This section seeks the biaxial strain in the (001) plane for which ZrHf2NbO8 (Pmm2) attains a strain normal to the plane of −0.54 %, allowing a deviation of 0.07 %. The strain normal to the plane is calculated with SevenNet-l3i5 using SevenNet 0.13.0. Runs were possible at -1.5, -0.75, +0.75 and +1.5 % only, and the discussion below is confined to these settings.

The first calculation, at +0.75 %, gives −0.31 %. At +1.5 %, the calculation gives −0.56 %. This setting was selected because the preceding value was too high and because a crystal that is stretched in a plane usually gets thinner across it. The deviation from the target is within the tolerance. The search is accordingly complete after two runs. Between the runs, interpolation gives about +1.440 % as the setting at which the value would be exactly −0.54 %.